Locating a target band gap among crystals with the rock-salt structure that contain tellurium

For a set of 8 crystals with the rock-salt structure that contain tellurium, a candidate with a band gap of 1.1 eV, within 0.1 eV, was sought. The calculations were performed with the unnamed plane-wave code and r2SCAN, one candidate at a time.

The volume per atom of each candidate, as known from earlier calculations, is listed in the following table.

\begin{tabular}{lr}
\hline
candidate & volume per atom (Å³) \\
\hline
SrTe & 37.7 \\
PbTe & 34.9 \\
BiTe & 33.8 \\
MgTe & 26.3 \\
SnTe & 32.3 \\
HgTe & 28.3 \\
BeTe & 19.4 \\
BaTe & 44.0 \\
\hline
\end{tabular}

The choice of the next candidate was based on earlier results for crystals with the rock-salt structure that contain tellurium, according to which a larger volume per atom is mostly accompanied by a larger band gap. The search was started with HgTe, giving 0.0 eV. This result is too low, so a crystal with a larger volume per atom was chosen next: PbTe, whose volume per atom is 34.9 Å³. It gave 1.1 eV. Agreement within the tolerance was thereby obtained, and the search among the crystals was ended after two runs.